### Matching a required minimum direct gap within a set of crystals that contain zinc

Calculations with LDA in CP2K were run one candidate at a time to find which of 9 crystals that contain zinc gives a minimum direct gap of 3.21 eV within 0.10 eV. Structural relaxation had been done separately, with PBE. The table below gives the known mean atomic mass for every candidate.

```
candidate,structure,mean atomic mass (u)
LaZnTlMoO6,F-43m,60.06
Mg3Zn4CdO8,Pm,35.93
MgZnF4,P-42_1m,27.61
MgZn2CdO4,Cm,41.43
LaYZnO4,I4mm,51.03
Zn2P2O7,C2/m,27.70
Zn2TeSe,P3m1,84.33
MgZn4O5,I-4m2,36.58
ZnF2,rutile,34.46
```

Previous results for crystals that contain zinc had shown that a higher mean atomic mass was mostly accompanied by a smaller minimum direct gap, and the next pick was based on this. Run one was done for MgZnF4 and gave 4.66 eV. To bring the value down, a higher mean atomic mass was needed. MgZn2CdO4, at 41.43 u, was calculated and returned 0.67 eV. The last two results, joined by a straight line, indicated a mean atomic mass of roughly 32.63 u. The next candidate was ZnF2 (34.46 u), giving 3.17 eV. This crystal fulfilled the target, 3.21 eV, and the search ended after three runs.